The goal is a substitution energy of 13.5 eV, within 0.2 eV. We test 10 point defects in crystals that contain tantalum one by one, using r2SCAN in the unnamed code.

The change in volume per atom of the candidates, from earlier calculations, is listed below.

```
candidate  crystal structure                      defect  change in volume (%)
HfTa2C3                 Immm   P-doped, cell of 30 atoms                  2.98
Ta2NbN3                P-62c  Zr-doped, cell of 36 atoms                  0.80
Y3TaO7                  Cmcm  Mo-doped, cell of 44 atoms                 −0.35
Y4TaN5                    I4   O-doped, cell of 40 atoms                 −0.55
Zr2TaSiC4               P3m1   P-doped, cell of 32 atoms                 −0.11
TaAl4Ir5              P4/mmm  Nb-doped, cell of 40 atoms                  0.04
TaW2Mo2N5              P-6m2   V-doped, cell of 40 atoms                 −0.77
TaBiO4                   P-1  Ge-doped, cell of 24 atoms                 −0.57
Ta2Si                 I4/mcm  Fe-doped, cell of 24 atoms                 −0.30
Ta2O5                   C2/c  Na-doped, cell of 28 atoms                  3.93
```

Among point defects in crystals that contain tantalum, those with a larger change in volume per atom mostly have a higher substitution energy, according to earlier results. The search uses this trend. The search begins with P-doped Zr2TaSiC4, which gives 1.5 eV. Below the target, the search moves to a larger change in volume per atom and takes Na-doped Ta2O5 (3.93 %). This gives 13.4 eV. It meets the target within the tolerance. The search ends after two runs.